**Surface energy across films with (111) faces and the search for a target value**

The question here is which of 10 films with (111) faces has a surface energy of 1.28 J/m², within 0.04 J/m². The surface energy is calculated with PET-OMat-S in UPET 0.3.1, one candidate at a time. Here is the mean nearest-neighbour distance of each candidate, as known from earlier calculations:

<table>
<tr><th>candidate</th><th>crystal structure</th><th>film</th><th>mean nearest-neighbour distance (Å)</th></tr>
<tr><td>La3Sn(111)</td><td>Cu3Au type</td><td>11.7 Å</td><td>3.44</td></tr>
<tr><td>FePd3(111)</td><td>Cu3Au type</td><td>6.6 Å</td><td>2.68</td></tr>
<tr><td>NiSi2(111)</td><td>fluorite</td><td>15.6 Å</td><td>2.33</td></tr>
<tr><td>In2Au(111)</td><td>antifluorite</td><td>11.3 Å</td><td>2.87</td></tr>
<tr><td>InNi3(111)</td><td>Cu3Au type</td><td>8.6 Å</td><td>2.55</td></tr>
<tr><td>Be2B(111)</td><td>antifluorite</td><td>13.2 Å</td><td>1.95</td></tr>
<tr><td>TiZn3(111)</td><td>Cu3Au type</td><td>6.7 Å</td><td>2.71</td></tr>
<tr><td>Pd(111)</td><td>fcc</td><td>11.4 Å</td><td>2.78</td></tr>
<tr><td>NiW3(111)</td><td>Cu3Au type</td><td>4.5 Å</td><td>2.62</td></tr>
<tr><td>Rb2S(111)</td><td>antifluorite</td><td>9.0 Å</td><td>3.40</td></tr>
</table>

For films with (111) faces, earlier results suggest that the mean nearest-neighbour distance and the surface energy mostly move in opposite directions: a larger mean nearest-neighbour distance tends to mean a lower surface energy. I chose the candidates with this in mind.

The first calculation, for Rb2S(111), gave 0.15 J/m².

Too low, so the search moved to a smaller mean nearest-neighbour distance. The next candidate, FePd3(111) with 2.68 Å, gave 1.46 J/m².

The linear estimate from the last two results is a mean nearest-neighbour distance of about 2.78 Å. The remaining candidate nearest to that is Pd(111), at 2.78 Å, and it gave 1.26 J/m².

Since that is close enough to 1.28 J/m², this crystal is the one the search was meant to find, and the search ends after three runs.